**Looking through crystals that contain gallium for a suitable estimated Vickers hardness**

The question here is which of 13 crystals that contain gallium has an estimated Vickers hardness of 5.43 GPa, within 0.20 GPa. The estimated Vickers hardness is calculated one candidate at a time with PET-MAD-S 1.6 in UPET.

The table below lists the formation energy of each candidate, taken from earlier calculations.

| candidate | formation energy (eV/atom) |
|---|---|
| Ga2In2SbP3 (R3m) | −0.29 |
| Al5GaN6 (P31m) | −1.49 |
| Ga3InSb2As2 (P3m1) | −0.25 |
| Ga6Sb5As (Cm) | −0.26 |
| Ga3SbAs2 (P3m1) | −0.35 |
| Al5Ga3Sb4As4 (Cm) | −0.19 |
| Ga3In2BSb6 (P3m1) | −0.02 |
| GaIn2Sb2As (P3m1) | −0.26 |
| Al2Ga3InP3N3 (P31m) | −0.54 |
| Ga3InSb4 (P3m1) | −0.21 |
| GaIn4As2N3 (R3m) | 0.00 |
| Ga3In2As2N3 (C2) | −0.26 |
| AlGa5As3P2N (Cm) | −0.43 |

Earlier results for crystals that contain gallium show that those with a higher formation energy mostly have a lower value of the estimated Vickers hardness. This was used to guide the choice of candidates. Al5Ga3Sb4As4 is calculated first, with a result of 4.82 GPa. The result lies below the target, so Ga3InSb2As2 is tried next, as its formation energy is lower (−0.25 eV/atom). It gives 4.38 GPa. Against the rule of thumb, Ga3InSb2As2 gives a value further from the target. So the formation energy is only a rough guide, and more candidates are tried. Since the result is below the target, a crystal with a lower formation energy is chosen next. This is Ga3SbAs2, whose formation energy is −0.35 eV/atom, and it gives 5.52 GPa. With this value inside the tolerance, this crystal is the one that was looked for.